To find the share of S replaced by Te at which Zn4CdSe2S3 (R3m) had a lattice parameter c of 16.5764 Å, within 0.0900 Å, a series of LDA calculations was run in VASP. The calculations were restricted to the settings 0, 16.7, 50, 83.3 and 100 %, and no other values were accessible.

A first run was made at 83.3 % and gave 17.1242 Å. Too high a value had been obtained, and with only one run the direction was unclear. At 50 %, the second run gave 16.7528 Å.

The last step had gone the right way but not far enough, so the next run was made further on, at 0 %. It gave 16.1486 Å. With the target between the results at 0 % and 50 %, the next run was placed at 16.7 % and gave 16.3166 Å. The target of 16.5764 Å lay between the results for 16.7 % and 50 %, which were neighbouring settings, but neither result was within the tolerance. The closer of the two was 50 %, with 16.7528 Å. A straight line between the two results reached the target at about 37 %.

All runs described above are listed below in the order in which they were carried out.

| share replaced (%) | c (Å) |
|---|---|
| 83.3 | 17.1242 |
| 50 | 16.7528 |
| 0 | 16.1486 |
| 16.7 | 16.3166 |